## Screening mercury-doped crystals for a target substitution energy

Which of the 13 mercury-doped crystals reaches a substitution energy of 3.465 eV, within 0.200 eV? We answer this by calculating candidates one at a time with MACE-MPA-0 in MACE.

Below are the values of change in volume per atom for all candidates, as obtained in earlier calculations.

| candidate | crystal structure | defect | change in volume (%) |
|---|---|---|---|
| TaNbAl6 | C2/m | Hg-doped, cell of 24 atoms | 1.9 |
| Cu2ZnSnS4 | I-4 | Hg-doped, cell of 32 atoms | 1.9 |
| Ti3Ir | Pm-3n | Hg-doped, cell of 32 atoms | 1.4 |
| Na2Be2O3 | P2_1/c | Hg-doped, cell of 28 atoms | 3.2 |
| MgAl2S4 | Pnma | Hg-doped, cell of 28 atoms | 2.1 |
| AlGa3In2As6 | P3m1 | Hg-doped, cell of 48 atoms | 1.3 |
| Li2TaNbO6 | R3 | Hg-doped, cell of 40 atoms | 3.3 |
| La2AlGaO6 | R-3 | Hg-doped, cell of 40 atoms | 4.1 |
| Al2Ga3InN6 | P3m1 | Hg-doped, cell of 36 atoms | 2.0 |
| Ta2Al5Ag | P4/mmm | Hg-doped, cell of 32 atoms | 1.2 |
| InTlTe2 | I4/mcm | Hg-doped, cell of 32 atoms | 0.7 |
| Al3GaO6 | R3 | Hg-doped, cell of 40 atoms | 3.0 |
| ScAl2In3N6 | P31m | Hg-doped, cell of 36 atoms | 0.7 |

For mercury-doped crystals, previous results suggest that the change in volume per atom and the substitution energy tend to rise together: a larger change in volume per atom mostly means a higher substitution energy. The search makes use of this.

The search begins with Hg-doped Cu2ZnSnS4, with a substitution energy of 1.439 eV. Since the value is too low, we picked Hg-doped Al3GaO6, which has a larger change in volume per atom of 3.0 %. The result is 6.006 eV. A straight line through the last two results puts the target at a change in volume per atom of about 2.4 %. Of the remaining candidates, Hg-doped MgAl2S4 (2.1 %) comes nearest, and it gives 3.526 eV. That matches the target of 3.465 eV within the tolerance, and the search ends after three runs.